The aim was to find the thickness of a film with (010) faces at which the ionisation energy of AlGaIn2Sb4 (Cm) reached 4.89 eV, within 0.01 eV. Each run was a PBE calculation in VASP. Runs were possible only at 4.5, 6.8, 9.1 and 11.4 Å.

The search began at 9.1 Å, which gave 4.64 eV. Since the result was too low and a single run did not show the direction, 11.4 Å was tried next. The value there was 4.61 eV.

Since the value had moved away from the target, the next setting was 4.5 Å, in the other direction. It gave 4.89 eV. This met the target within the tolerance. In all, three runs were made.